The question is at which thickness of a film with (110) faces the band gap of ZnO (zinc blende) reaches 2.79 eV, within 0.02 eV. I answered it with HSE06@PBE calculations in GPAW. For the structures I used PBEsol relaxations done in advance, with a different method from the one used here. I can only run the calculations at 4.8, 6.4, 8.1 and 9.7 Å, so the answer has to come from one of those settings.

First I tried 4.8 Å. That gives 3.17 eV. With the first run placed at one end of the range of settings and its result too high, all remaining candidates lie on a single side. Among them, 8.1 Å comes next, and it gives 2.88 eV. That step went the right way but not far enough, so I went further, to 9.7 Å. It gives 2.78 eV. This is close enough to 2.79 eV, so no further runs were needed.

If it helps, all the runs mentioned above are collected below, oldest first.

| thickness (Å) | band gap (eV) |
|---|---|
| 4.8 | 3.17 |
| 8.1 | 2.88 |
| 9.7 | 2.78 |